The question is this. At which pressure does the lattice parameter c of SiC (P6_3mc) reach 9.980 Å, within 0.006 Å? Calculations with Tersoff in LAMMPS 22 Jul 2025 will answer it. Runs are possible at 0, 3, 6 and 9 GPa, and at no other setting.

A first calculation at 0 GPa yields 10.067 Å.

So far the result is too high. It is known that pressure usually shortens the lattice parameters. The search therefore moves to 6 GPa. The value there is 9.983 Å. This lies within the tolerance of the target, so the search ends.